Among crystals that contain barium: finding a crystal with a given mean nearest-neighbour distance

The task was to find a crystal with a mean nearest-neighbour distance of 4.1704 Å, within 0.0400 Å, among 11 crystals that contain barium. Calculations used PET-OMAD-S in UPET 0.3.1, one crystal after another. The mean atomic mass was already known for every candidate. It is listed below.

```
candidate	structure	mean atomic mass (u)
Ba3Ta2O8	R-3m	69
BaMg2Sb2	P-3m1	86
BaSr2TiWO8	R3m	52
BaSb2O6	P-31m	53
BaSiGe	R3m	79
Ba3GeSe4	P4/mmm	100
BaAg2As2	I4/mmm	101
Ba3Sr	Fm-3m	125
BaPbO3	cubic perovskite	79
Ba2TaBiO6	Pmm2	76
BaSi2	P6/mmm	64
```

Earlier results for crystals that contain barium showed a pattern. Those with a higher mean atomic mass mostly had a larger mean nearest-neighbour distance. This guided the choice.

BaSiGe was calculated first. The mean nearest-neighbour distance was 2.8054 Å. This was too low. We picked Ba3Sr, with a higher mean atomic mass of 125 u. The result was 4.1801 Å. This was the one. It met the target of 4.1704 Å, and the search ended after two runs.